The task is to find the share of As replaced by Sb at which BAs (zinc blende) has a mean nearest-neighbour distance of 2.246 Å, give or take 0.020 Å. We use PBE in VASP 6.6.1 and try one setting after another. Only 0, 25, 50, 75 and 100 % are available as settings for the runs, and any answer must be chosen from among them.

To get started, we calculate at 75 % and obtain 2.191 Å. That lies below the target, and one run alone cannot tell us the direction. A second run at 25 % gives 2.125 Å. The direction of the last step was wrong, so we switch to the other side with a run at 100 %. This yields 2.286 Å. Here the search ends without a match. The settings 75 % and 100 % sit next to each other, and the target 2.246 Å falls between their results, but both miss it by more than the tolerance allows. The nearest is 100 %, which gives 2.286 Å, and drawing a straight line between the two results suggests the target would be met at about 89 %.